### Which of the films with (110) faces has the wanted ionisation energy

Which of 8 films with (110) faces has an ionisation energy of 4.806 eV, within 0.040 eV? The ionisation energy is calculated with rev-vdW-DF2 in CP2K 2026.2, one candidate at a time. All structures come from an earlier relaxation with PBE. Below are the candidates with their band gap, taken from earlier calculations.

```
candidate       crystal structure             film  band gap (eV)
Si2Sn(110)                   Imma  9.7 Å, H-capped           1.25
GaCuSe2(110)                I-42d            4.0 Å           1.76
AgGaS2(110)                 I-42d            6.1 Å           1.82
SiSnC2(110)                 I-42d            8.4 Å           0.31
TaAgS3(110)                  Cmcm            9.9 Å           0.24
GaSb(110)             zinc blende           13.2 Å           0.33
TiPtSi(110)          half-Heusler           10.4 Å           0.15
ReMoTe2S2(110)               Imm2           10.2 Å           0.20
```

We rely on a trend seen in films with (110) faces. There, the ionisation energy is mostly higher when the band gap is larger. The trend applies only to films with (110) faces.

First comes TiPtSi(110). The calculated ionisation energy is 4.364 eV.

Below target. We move to a larger band gap and calculate GaSb(110), at 0.33 eV. This gives 4.580 eV.

Since the result is too low, the next choice is Si2Sn(110), with a larger band gap of 1.25 eV. The calculation gives 4.780 eV.

This is within the tolerance. The search is complete.